## Search over share of Bi replaced by Sb for a target volume per atom of Bi6Te3Se4S2 (P-1)

The question here is at which share of Bi replaced by Sb the volume per atom of Bi6Te3Se4S2 (P-1) comes within 0.07 Å³ of 28.74 Å³. I answered it with PET-OMat-S+D3(BJ) calculations in UPET. I can only run the calculation at the following settings: 0, 33.3, 50 and 83.3 %.

At 0 %, the first run gives 29.36 Å³. My first run used a setting at one end of the range, and its value came out too high. That leaves only the settings on one side, so I ran 50 % next. It gives 28.46 Å³.

Drawing a straight line through the last two points puts the target at about 34 %. At 33.3 %, the closest available setting, the result is 28.79 Å³. I accepted this value, since it lies within the tolerance, and made no further runs.

All runs are collected in the following table in the order in which they were carried out.

```
share replaced (%)  volume per atom (Å³)
0                                  29.36
50                                 28.46
33.3                               28.79
```